Using PBEsol in VASP, we search for the biaxial strain in the (001) plane at which Ta2Ru9W (P4/mmm) has a strain normal to the plane of -1.094 %, to within 0.100 %. Calculations are available only at -1, -0.5, +0.5 and +1 %.

At -1 %, the first calculation yields 0.984 %. The value so far is too high. Since a crystal that is stretched in a plane usually gets thinner across it, the next run used +0.5 %, which gave -0.514 %. From the last two runs, a linear estimate puts the target at about +1.08 %. The closest available setting is +1 %, which gives -1.044 %. With this, the search for -1.094 % is complete after three runs.